## Picking one of the crystals that contain yttrium by its maximum zone-centre phonon frequency without LO shift

Among 10 crystals that contain yttrium, we looked for one with a maximum zone-centre phonon frequency without LO shift of 805.08 cm⁻¹, within 20.00 cm⁻¹. The maximum zone-centre phonon frequency without LO shift was calculated with MACE-MPA-0 in MACE 0.3.16, candidate by candidate.

We started from earlier results. The table gives the bulk modulus for each candidate.

```
candidate	structure	bulk modulus (GPa)
Y2TaNbO8	Pnc2	158.94
Y4AlN5	C2/m	163.42
Y2ZrCdO6	P2_1/c	110.84
Y2In3N5	R-3m	141.19
Cs2YAuI6	P4/mmm	11.59
NdYO3	P3m1	130.44
Y3MgO	Pm-3m	72.76
YAlInN3	P2_1	125.75
Y3Sb2S	P-3m1	63.61
Y3ScO	Pm-3m	67.90
```

Earlier results for crystals that contain yttrium showed a pattern. Those with a higher bulk modulus mostly had a higher maximum zone-centre phonon frequency without LO shift. This guided the choice.

1. We started with Y3Sb2S. It gave 206.90 cm⁻¹.
2. The value fell short, so we moved to a higher bulk modulus. Y2TaNbO8, at 158.94 GPa, gave 804.97 cm⁻¹.

Y2TaNbO8 met the target with 804.97 cm⁻¹. We stopped after two runs.